To find the biaxial strain in the (0001) plane that brings the elastic constant C33 of SiC (wurtzite) to 487 GPa, within a tolerance of 3 GPa, a sequence of PBEsol calculations was run with Quantum ESPRESSO 7.5. It should be kept in mind that the available settings are limited to 0, +1, +2 and +3 %.

The first run, at +2 %, gives 507 GPa. The result exceeds the target, but one run alone does not reveal which way to move, so a further calculation at +1 % follows and gives 526 GPa. A linear estimate based on the two latest runs gives roughly +3.1 %, and the calculation at the closest available setting, +3 %, returns 488 GPa. This lies within the tolerance, and the search ended there.